## Minimum direct gap across crystals that contain niobium

Target: a minimum direct gap of 1.42 eV, within 0.20 eV. The candidates are 13 crystals that contain niobium. We run G0W0@LDA calculations in ABINIT 10.8.3, one crystal after another. The crystal structures were relaxed beforehand with r2SCAN. The mean atomic mass is already known for every candidate. It is listed below.

```
candidate	structure	mean atomic mass (u)
AgNbO3	cubic perovskite	50
KNbS3	R3m	46
NbFeSb	half-Heusler	90
ScNbO4	Cmmm	34
ScNbO4	P-4m2	34
YNbO4	P-4m2	41
KNbO3	R3m	36
YNbO4	Cmmm	41
NaNbO3	R3m	33
KNbSe3	R3m	74
NbFeBi	half-Heusler	119
NaNbO3	cubic perovskite	33
LiNbO3	cubic perovskite	30
```

Earlier results for crystals that contain niobium show a trend. Those with a higher mean atomic mass mostly have a smaller minimum direct gap. We use this to guide the choice.

Candidate 1 is NbFeSb. It gives 0.81 eV. Below target. The next choice is KNbSe3, with a lower mean atomic mass of 74 u. Its result is 1.31 eV. This is the crystal the search was after. It took two runs to find it.